Ti2SeS (Imm2): setting the surface energy through the choice of thickness of a film with (100) faces

I searched for the thickness of a film with (100) faces that gives Ti2SeS (Imm2) a surface energy of 1.690 J/m², accepting a deviation of 0.010 J/m². All runs used PBEsol with GPAW. No settings other than 4.9, 6.6, 8.2 and 9.9 Å can be used for the runs.

At 6.6 Å, the calculation gives 1.624 J/m².

The value is below the target. Since one point does not indicate the direction, I tried 8.2 Å next, which gave 1.657 J/m².

That moved toward the target without reaching it. Continuing in the same direction to 9.9 Å gave 1.688 J/m².

That is close enough to the target of 1.690 J/m², and the search concludes after three runs.